Let's find which of 15 crystals of space group P2/m reaches a shear modulus of 106 GPa, within 4 GPa. The shear modulus of each candidate comes from SevenNet-l3i5 in SevenNet 0.13.0, one at a time.

Each candidate's mean nearest-neighbour distance is already known from earlier calculations, and the table shows them.

```json
[
  {"candidate": "Sc2AlIn3N6", "mean nearest-neighbour distance (Å)": 2.22},
  {"candidate": "Ni2CuAgSn4", "mean nearest-neighbour distance (Å)": 2.60},
  {"candidate": "VAlCd4O8", "mean nearest-neighbour distance (Å)": 2.02},
  {"candidate": "HfTi2SiO8", "mean nearest-neighbour distance (Å)": 1.91},
  {"candidate": "Zr6HfTiN8", "mean nearest-neighbour distance (Å)": 2.26},
  {"candidate": "CoNiRu2", "mean nearest-neighbour distance (Å)": 2.58},
  {"candidate": "YSc2N3", "mean nearest-neighbour distance (Å)": 2.30},
  {"candidate": "TiMo3", "mean nearest-neighbour distance (Å)": 2.69},
  {"candidate": "ZrCrAgSe4", "mean nearest-neighbour distance (Å)": 2.65},
  {"candidate": "CoNi2Pd", "mean nearest-neighbour distance (Å)": 2.56},
  {"candidate": "MnCoSb4", "mean nearest-neighbour distance (Å)": 2.58},
  {"candidate": "Ge6Se5S", "mean nearest-neighbour distance (Å)": 2.81},
  {"candidate": "Co3Cu5", "mean nearest-neighbour distance (Å)": 2.48},
  {"candidate": "Ti6P5C", "mean nearest-neighbour distance (Å)": 2.35},
  {"candidate": "FeNiPt2", "mean nearest-neighbour distance (Å)": 2.66}
]
```

The choice is guided by earlier results for crystals of space group P2/m, in which a larger mean nearest-neighbour distance mostly came with a lower shear modulus. So we try Ni2CuAgSn4 first, and the shear modulus is 22 GPa. We're under the target, so the next candidate should have a smaller mean nearest-neighbour distance. VAlCd4O8 has 2.02 Å, and it comes out at 41 GPa. Since that's too low, we look for a smaller mean nearest-neighbour distance. For HfTi2SiO8 the mean nearest-neighbour distance is 1.91 Å, and the result is 106 GPa. This is close enough to the target of 106 GPa, so the search can stop with this crystal.